Picking one of the crystals that contain hafnium by its maximum zone-centre phonon frequency without LO shift

Here we ask which of 15 crystals that contain hafnium comes within 40.00 cm⁻¹ of a maximum zone-centre phonon frequency without LO shift of 1287.85 cm⁻¹. Calculations with LDA in Quantum ESPRESSO are run for one candidate after another.

For each candidate, the volume per atom is already known from earlier calculations. The values are collected in the following table.

```
candidate      structure  volume per atom (Å³)
HfTiCN            P4/mmm                 10.54
HfSe2          CdI2 type                 23.16
BaSrHfTiO6          Pmm2                 12.90
Sr2HfTiO6           I4/m                 12.27
HfTiN2             P-6m2                 10.15
HfMoCN              P3m1                 10.73
HfGeO4              Cmmm                 10.72
HfGaPd2          Heusler                 15.50
HfH2            fluorite                  8.36
Hf2TiC3            P-3m1                 11.25
HfBN2Cl            I-4m2                 13.03
ZrHfSe4            P-3m1                 23.40
HfNiSn      half-Heusler                 17.95
HfTi2C3           I4/mmm                 10.54
HfPdSn      half-Heusler                 20.23
```

We can use what earlier results tell us about crystals that contain hafnium. In these, the ones with a larger volume per atom mostly have a lower maximum zone-centre phonon frequency without LO shift, and this steers the search. Starting with HfGaPd2, we find a maximum zone-centre phonon frequency without LO shift of 154.78 cm⁻¹. That is too low, so next we take a crystal with a smaller volume per atom: HfH2, whose volume per atom is 8.36 Å³. It gives 1310.21 cm⁻¹. So this crystal is the one we were searching for, and we can stop here.